Work function as a criterion for choosing among films with (100) faces that contain oxygen

Among 11 films with (100) faces that contain oxygen, one is sought whose work function equals 4.654 eV to within 0.100 eV. Candidates are calculated in turn with r2SCAN, using the unnamed code. Earlier calculations provide the mean nearest-neighbour distance for every candidate. These values are given in the following table.

<table>
<tr><th>candidate</th><th>crystal structure</th><th>film</th><th>mean nearest-neighbour distance (Å)</th></tr>
<tr><td>Ba6Sr4Pd5O15(100)</td><td>–</td><td>10 Å, Sr at the surface</td><td>2.1967</td></tr>
<tr><td>ZrTi2O(100)</td><td>Cmmm</td><td>11.7 Å</td><td>2.1363</td></tr>
<tr><td>Ba6Pd5Pb4O15(100)</td><td>–</td><td>10 Å, Pb at the surface</td><td>2.1870</td></tr>
<tr><td>Ba2PdO3(100)</td><td>–</td><td>10 Å, Ba at the surface</td><td>2.2028</td></tr>
<tr><td>Ba6Ca4Pd5O15(100)</td><td>–</td><td>10 Å, Ca at the surface</td><td>2.1885</td></tr>
<tr><td>Ba2CuO3(100)</td><td>Immm</td><td>9.4 Å</td><td>2.1382</td></tr>
<tr><td>MgZnO2(100)</td><td>Cmmm</td><td>7.8 Å</td><td>1.8930</td></tr>
<tr><td>Ba2IrO4(100)</td><td>I4/mmm</td><td>10.0 Å</td><td>2.1855</td></tr>
<tr><td>SrCu2O3(100)</td><td>Pmmn</td><td>9.9 Å</td><td>1.9888</td></tr>
<tr><td>Co3Pd2PtO6(100)</td><td>–</td><td>13 Å, O at the surface</td><td>1.8636</td></tr>
<tr><td>Sr2Cu3O5(100)</td><td>Cmmm</td><td>3.9 Å</td><td>1.9854</td></tr>
</table>

For films with (100) faces that contain oxygen, previous results indicate that the work function is mostly smaller where the mean nearest-neighbour distance is larger. The choice of the next candidate is based on this trend.

The first candidate is Ba2CuO3(100), for which the work function comes out as 2.703 eV. Since the value is too low, MgZnO2(100) is calculated next, its mean nearest-neighbour distance (1.8930 Å) being smaller. The result is 6.046 eV. On a linear estimate from the two most recent results, the target corresponds to a mean nearest-neighbour distance near 1.9951 Å. The closest remaining candidate is SrCu2O3(100), at 1.9888 Å. Its result is 4.242 eV. A straight line through the last two results places the target at a mean nearest-neighbour distance of about 1.9669 Å. Of the remaining candidates, Sr2Cu3O5(100) comes nearest (1.9854 Å), and it gives 4.265 eV. The search ends without a match. From the results so far and the rule that guided the search, the wanted crystal should have a mean nearest-neighbour distance between 1.8930 Å and 1.9854 Å. None of the untried candidates falls in that range. The closest result was that of Sr2Cu3O5(100), at 4.265 eV.